### Finding the pressure at which LiAl (Fd-3m) reaches a target mean nearest-neighbour distance

To find the pressure that brings the mean nearest-neighbour distance of LiAl (Fd-3m) to 2.666 Å (tolerance 0.005 Å), we ran a series of PBEsol calculations in SIESTA 5.4.2. Only the settings 0, 2.5, 5 and 7.5 GPa are accessible in the present set of runs.

At 2.5 GPa, the initial calculation yields 2.703 Å.

At this stage the result was too high. It is known that pressure usually brings the atoms closer together, so 5 GPa was chosen next, giving 2.669 Å. This lies within the tolerance, and the search for 2.666 Å ended after two runs.